It is to be determined which of 12 crystals that contain arsenic reaches a minimum direct gap of 1.37 eV, with a tolerance of 0.20 eV. The calculations are run one candidate at a time in GPAW 26.7.0, with GLLB-SC. All structures had been relaxed beforehand, with PBEsol.

The mean atomic mass is already known for each candidate and is listed below.

```
candidate           mean atomic mass (u)
Al2InAs3 (I-4m2)                   65.59
NaAsF6 (R-3)                       26.49
Ga2In2AsP3 (Pmm2)                  67.12
SrAs2O6 (P-31m)                    37.05
Ga5AsP4 (Cm)                       54.74
LiAsO3 (R-3c)                      25.97
AlGaAsP (Pm)                       50.65
Al2InAs3 (Imm2)                    65.59
MgCd2AsP (P3m1)                    71.00
TaPb2AsO6 (Amm2)                   76.63
Al3AsP2 (C222)                     36.30
Ca5As3H (P6_3/mcm)                 47.35
```

The candidates were chosen with the help of a trend seen in earlier results for crystals that contain arsenic: where the mean atomic mass is higher, the minimum direct gap is mostly smaller. The search is started with Ga5AsP4. Its minimum direct gap is found to be 2.62 eV. Too high a value is found, so the search moves to a higher mean atomic mass. For Al2InAs3 (I-4m2), with 65.59 u, 2.01 eV is obtained. The value lies above the target, and a candidate with a higher mean atomic mass is taken: MgCd2AsP (71.00 u), which gives 0.96 eV. Fitting a straight line to the last two results gives a mean atomic mass of about 68.89 u. So Ga2In2AsP3 is next, at 67.12 u. Its result is 1.29 eV. The search is complete at this point. The crystal sought is this one, found after four runs.